Which of 13 crystals that contain lead has a mean nearest-neighbour distance of 2.1761 Å within 0.0500 Å? Candidates are calculated one at a time with TPSS in VASP. Known mean atomic mass for all candidates:

```
candidate	structure	mean atomic mass (u)
PbZrO3	cubic perovskite	69.3
ZrIn2PbO6	R32	62.4
Zn3PbTe4	P-43m	114.2
ScPb2BiO6	Amm2	76.4
TiPbS3	cubic perovskite	70.2
SiPbAs2	I-42d	96.3
BaPbPI	Pmm2	125.6
Si4GePbN8	R3m	36.0
CaPbTe2	P4/mmm	125.6
CaTi2PbO6	I-42m	43.9
PtPb	P6/mmm	201.1
PbBi	WC type	208.1
CaZrTiPbO6	F-43m	48.2
```

Among crystals that contain lead, mean atomic mass and mean nearest-neighbour distance mostly rise together in earlier results: a higher mean atomic mass goes with a larger mean nearest-neighbour distance. The search uses this.

Starting with CaTi2PbO6, the calculated mean nearest-neighbour distance is 2.0812 Å. To raise the value, a crystal with a higher mean atomic mass is taken: CaZrTiPbO6, at 48.2 u. Its result is 2.1447 Å. This crystal is the one sought. The search is complete.